**A target band gap among crystals of four elements**

Among 10 crystals of four elements, a crystal with a band gap of 1.909 eV within 0.100 eV is sought. The band gap is calculated for one candidate at a time, with vdW-DF-cx in Quantum ESPRESSO 7.5. The crystal structures had been relaxed beforehand with r2SCAN.

Values of mean atomic mass, already known, are tabulated for the candidates below.

```
candidate    structure  mean atomic mass (u)
TaNbCN             P-6                  75.0
TaWMoP3             R3                  92.3
LaScAl2O6         Imm2                  33.4
LaScB2S6           R-3                  39.8
Y2AlIn3N6           Cm                  52.8
GaAuSnS4           I-4                  73.4
TaWCN              P-6                  97.7
CdCu2GeTe4       I-42m                 102.8
ZrTiMoN3            Pm                  46.2
NaLiSn4Cl10       I422                  53.7
```

A trend is known from earlier results for crystals of four elements: a higher mean atomic mass mostly goes with a smaller band gap. It is applied here to guide the choice. A value of 0.000 eV is calculated for the first candidate, ZrTiMoN3. As the last value lies below the target, LaScAl2O6, with a lower mean atomic mass of 33.4 u, follows. It yields 3.694 eV. A straight-line estimate through the last two results gives a mean atomic mass of about 39.6 u. The nearest remaining candidate, LaScB2S6 at 39.8 u, yields 1.922 eV. The target of 1.909 eV is met, so this is the crystal that was looked for.